# Strain along [100] under uniaxial stress as a control parameter for the transverse strain of AlIn3Sb4 (Pm)

At which strain along [100] under uniaxial stress does AlIn3Sb4 (Pm) reach a transverse strain of -0.3 %, within 0.1 %? We determine this by SevenNet-l3i5 calculations with SevenNet. Keep in mind that calculations are possible at -2, -1, +1 and +2 % and at no other settings.

The starting point is -2 %, with a result of 0.7 %.

Known from physics: a crystal that is stretched in one direction usually shrinks across it. With the current value too high, the search moves to -1 % and obtains 0.3 %.

A straight line through the last two runs reaches the target at about +0.5 %. The nearest available setting is +1 %, which gives -0.3 %.

With this, the target of -0.3 % is met within the tolerance, and the search stops.